The density of Ca3PCl3 (Pm-3m) depends on the biaxial strain in the (001) plane. Which biaxial strain in the (001) plane gives 2.50 g/cm³, within 0.01 g/cm³? PET-MAD-S 1.6+D3(BJ) calculations in UPET are used to find out. Runs are available only at -3, -1.5, 0, +1.5 and +3 %.

First run: +3 %, giving 2.25 g/cm³. So far the value is too low. The search moves to 0 % because stretching a crystal usually lowers its density. Result: 2.37 g/cm³. By a straight line through the last two results, the target lies near -3.2 %. So the next run is at -3 %. It gives 2.50 g/cm³. That is close enough to 2.50 g/cm³. Search done after three runs.